Among 11 crystals that contain zinc, we seek one with an elastic constant C13 of 66.45 GPa to within 1.00 GPa, calculating the elastic constant C13 with PBEsol in the unnamed code for one candidate at a time. For each candidate, the volume per atom is already available from earlier calculations and is reported below.

| candidate | structure | volume per atom (Å³) |
|---|---|---|
| Zn5Te2Se2S | R3m | 23.9 |
| Zn2CdHgS4 | P3m1 | 22.0 |
| ZnCu2GeS4 | I-42m | 18.2 |
| MgZnCd2S4 | P3m1 | 22.8 |
| Mg2Zn2CdS5 | R3m | 21.6 |
| Zn4Te2SeS | P3m1 | 24.3 |
| Zn5Te4Se | R3m | 26.8 |
| Zn2AlCuS4 | I-42m | 18.6 |
| Mg2ZnCdSe4 | I-42m | 25.6 |
| Zn2TeS | P3m1 | 23.4 |
| ZnBeS2 | I-42d | 16.5 |

For crystals that contain zinc, earlier data suggest that the elastic constant C13 is mostly lower where the volume per atom is larger, which is used to direct the search. We begin with Zn5Te2Se2S, for which the elastic constant C13 is 35.08 GPa. Since the result lies below the target, the next candidate should have a smaller volume per atom. The choice is ZnBeS2 (16.5 Å³), giving 66.01 GPa. As this matches the target within the tolerance, the crystal sought has been found and the search terminates.